# Screening films with (11-20) faces that contain chlorine for a target electron affinity

Using HSE06@PBE in GPAW, we look for a crystal with an electron affinity of 1.8 eV, within 0.1 eV, among 12 films with (11-20) faces that contain chlorine. The candidates are calculated one by one. The structures used here come from an earlier relaxation with PBEsol.

From earlier calculations we already know the band gap of every candidate. Here they are:

| candidate | crystal structure | film | band gap (eV) |
|---|---|---|---|
| Ca2NCl(11-20) | R-3m | 10.9 Å | 2.2 |
| NaLiCl2(11-20) | R-3m | 11.3 Å | 6.0 |
| Cd4BiPCl2(11-20) | – | 9 Å, Bi at the surface | 1.4 |
| SrClF(11-20) | P6_3/mmc | 8.2 Å | 6.8 |
| LiInAsCl(11-20) | R3m | 6.3 Å | 1.8 |
| Ca2SbCl(11-20) | P3m1 | 11.4 Å | 1.9 |
| Cd2PCl(11-20) | – | 9 Å, P at the surface | 1.7 |
| Cd4SbPCl2(11-20) | – | 9 Å, Sb at the surface | 1.5 |
| Na2HCl(11-20) | R-3m | 5.6 Å | 4.0 |
| Li3AgPCl(11-20) | R3m | 10.6 Å | 2.3 |
| Cd4AsPCl2(11-20) | – | 9 Å, As at the surface | 1.6 |
| Li4NCl(11-20) | R-3m | 7.2 Å | 2.5 |

Earlier results for films with (11-20) faces that contain chlorine show that those with a larger band gap mostly have a smaller electron affinity. We use this to guide the choice.

1. Our first run is for Ca2SbCl(11-20), which gives 2.4 eV.
2. The value is too high, so we choose Li4NCl(11-20), which has a larger band gap of 2.5 eV. The calculation gives 1.8 eV.

That meets the target of 1.8 eV within the tolerance, so this is the crystal we wanted.